## Tuning the mean nearest-neighbour distance of CdHg4Te3Se2 (C2/m) through the pressure

This section asks which pressure gives CdHg4Te3Se2 (C2/m) a mean nearest-neighbour distance of 2.8762 Å, within 0.0030 Å. Each run is a PET-MAD-S 1.6 calculation in UPET. We can run calculations at 0, 1.5, 3 and 6 GPa, and at no other settings.

The search begins at 0 GPa, with a result of 2.9142 Å. So far the value is too high. Since pressure usually brings the atoms closer together, the next run moves to the side that this points to, with 3 GPa, and gives 2.8782 Å. This is close enough to the target of 2.8762 Å, within the tolerance, and the search ends after two runs.